Among 13 crystals of space group Amm2 that contain aluminium, which one has a shear modulus of 12.60 GPa? The tolerance is 2.00 GPa. Candidates are calculated one after another with SevenNet-0 in SevenNet 0.13.0.

The candidates and their mean nearest-neighbour distances, known from earlier calculations, are shown in the table below.

```
candidate	mean nearest-neighbour distance (Å)
Al4SiSnO10	1.8433
Li4TaAlO6	1.8871
Ti3Al8W	2.7067
Zr2HfTi3Al2Ni	2.6939
Y2Zr3Al3	2.9708
Zr3Ti3Al2Ni	2.6939
Al4As3P	2.4277
KZr2AlO6	1.9838
VMnAlB2	2.0189
Al2GaBSb3N	2.0831
Al2GaBAs3N	2.0217
ZrHf3Al12	2.8240
Y2Al2SiGe	2.7871
```

For crystals of space group Amm2 that contain aluminium, earlier results link the mean nearest-neighbour distance and the shear modulus. Where the mean nearest-neighbour distance is larger, the shear modulus is mostly lower. This guides the selection.

1. The calculation for Zr2HfTi3Al2Ni comes first. It yields 17.44 GPa.
2. Too high, so we move to a larger mean nearest-neighbour distance. The candidate is Y2Al2SiGe, at 2.7871 Å. The calculation yields 28.04 GPa.
3. Contrary to expectation, Y2Al2SiGe moved the result away from the target. The mean nearest-neighbour distance is only a rough guide. Since the result is too high, the next candidate has a larger mean nearest-neighbour distance. For Y2Zr3Al3 (2.9708 Å), we obtain 13.58 GPa.

This crystal fulfils the target of 12.60 GPa. The search is complete.